Calculations with PET-MAD-S 1.6 in UPET are used to find out at which biaxial strain in the (111) plane the volume per atom of CoSi (P2_13) equals 10.64 Å³, within 0.01 Å³. Only the following settings are available for runs: 0, +0.5, +1 and +1.5 %.

The first run, at 0 %, gives 10.49 Å³. Our current result is too low. We know that stretching a crystal usually gives it more volume, and this tells us to move to +1 %. There the value is 10.64 Å³. Since this is within the tolerance, the search is finished after two runs.